Among 14 crystals that contain palladium, we search for one with a longitudinal speed of sound of 4.9 km/s within 0.1 km/s, calculating each candidate separately with LDA in GPAW 26.7.0.

Here are the candidates together with their volume per atom, taken from earlier calculations.

| candidate | structure | volume per atom (Å³) |
|---|---|---|
| LaPdPb2 | P4/mmm | 24.352 |
| ScPd3 | Cu3Au type | 14.852 |
| Ga2Pd | antifluorite | 16.590 |
| BaPdAs | P-6m2 | 24.719 |
| Pd3Sn | Cu3Au type | 15.276 |
| InPd | CsCl type | 16.613 |
| HfPdGe | half-Heusler | 18.131 |
| LuPdSb | half-Heusler | 21.505 |
| ScPdSb | half-Heusler | 20.137 |
| LaPd2Pb | P4/mmm | 20.872 |
| BaPd2P2 | I4/mmm | 18.035 |
| PdGe2 | fluorite | 17.394 |
| HfPdPb | half-Heusler | 20.877 |
| LuPd3 | Cu3Au type | 15.743 |

Among crystals that contain palladium, earlier results show that the longitudinal speed of sound is mostly lower where the volume per atom is larger. This rule guides the search.

A first calculation on HfPdPb returns 4.0 km/s. To bring the value up, the next candidate has a smaller volume per atom: LuPd3 (15.743 Å³). It returns 4.6 km/s. Too low, then. Next is ScPd3, whose volume per atom of 14.852 Å³ is smaller, and it yields 5.3 km/s. From a linear estimate, the target corresponds to a volume per atom near 15.361 Å³. The closest remaining crystal is Pd3Sn, at 15.276 Å³, and its result is 4.9 km/s. This is the crystal we were looking for, so the search ends.